## A search of crystals of two elements for a given maximum zone-centre phonon frequency without LO shift

Among 13 crystals of two elements, one is to be found whose maximum zone-centre phonon frequency without LO shift equals 111.28 cm⁻¹ within a tolerance of 20.00 cm⁻¹. The candidates are calculated one after another, with WC in GPAW 26.7.0.

The table below lists the mean nearest-neighbour distance of the candidates, taken from earlier calculations.

| candidate | mean nearest-neighbour distance (Å) |
|---|---|
| LaGa6 (Pm-3m) | 2.565 |
| HfN (rock salt) | 2.256 |
| SrCl2 (Pnnm) | 2.877 |
| CrSi2 (fluorite) | 2.429 |
| K2Se (antifluorite) | 3.298 |
| YPb3 (Cu3Au type) | 3.398 |
| BP (wurtzite) | 1.954 |
| ZrZn3 (Cu3Au type) | 2.834 |
| CoH (rock salt) | 1.833 |
| Ag3P (ReO3 type) | 2.364 |
| HfPd2 (I4/mmm) | 2.780 |
| ZnTe (P6_422) | 2.660 |
| CdO (wurtzite) | 2.181 |

Earlier results for crystals of two elements show a tendency for a larger mean nearest-neighbour distance to go with a lower maximum zone-centre phonon frequency without LO shift, and this tendency guides the search.

A first calculation is made for ZnTe, giving 202.24 cm⁻¹. The value lies above the target. A candidate with a larger mean nearest-neighbour distance is therefore needed, and SrCl2, with 2.877 Å, is calculated, giving 228.09 cm⁻¹. For SrCl2, the value departs from the target instead of approaching it, which shows that the mean nearest-neighbour distance is not the only factor. The search goes on. Since the result exceeds the target, the next candidate should have a larger mean nearest-neighbour distance. K2Se is chosen (3.298 Å), and 120.49 cm⁻¹ is obtained. This result is within the tolerance of the target, so the search among the crystals is complete.